**Ga3As2P (Cc): solving for the biaxial strain in the (010) plane at a wanted band gap**

Calculations with LDA in GPAW 26.7.0 were used to find the biaxial strain in the (010) plane at which the band gap of Ga3As2P (Cc) is 0.58 eV, within 0.02 eV. The setting can only take the values 0, +0.75, +1.5 and +2.25 %.

At 0 % the result is 0.88 eV. Too high at the extreme setting means the remaining settings are all on one side. The next run uses +0.75 % and returns 0.75 eV. The last two runs, joined by a straight line, reach the target at roughly +1.73 %. At +1.5 %, the nearest possible setting, the result is 0.59 eV. The target was 0.58 eV, and this result is within the tolerance, which ends the search.

Below is the complete record of runs, in chronological order.

| strain (%) | band gap (eV) |
|---|---|
| 0 | 0.88 |
| 0.75 | 0.75 |
| 1.5 | 0.59 |